A target density of 5.60 g/cm³, with a tolerance of 0.04 g/cm³, is set for MgZn2O3 (Cm). The required share of Zn replaced by Cd is located by calculations with PBEsol in VASP 6.6.1. Only the settings 0, 25, 50, 75 and 100 % are available for runs.

The first run, at 0 %, gives 4.74 g/cm³. The first run was made at one end of the available settings, and its value was too low. Only settings on one side remain, so 25 % was run next. It gave 5.00 g/cm³. By linear estimate, the target should be reached at about 83 %. The next run is therefore made at 75 %, which gives 5.44 g/cm³. A straight line through the last two runs reaches the target at about 93 %. The nearest available setting, 100 %, gives 5.58 g/cm³. The target of 5.60 g/cm³ is thereby met within the tolerance. No further runs are needed.

A complete list of the runs, in the order in which they were carried out, is given below.

| share replaced (%) | density (g/cm³) |
|---|---|
| 0 | 4.74 |
| 25 | 5.00 |
| 75 | 5.44 |
| 100 | 5.58 |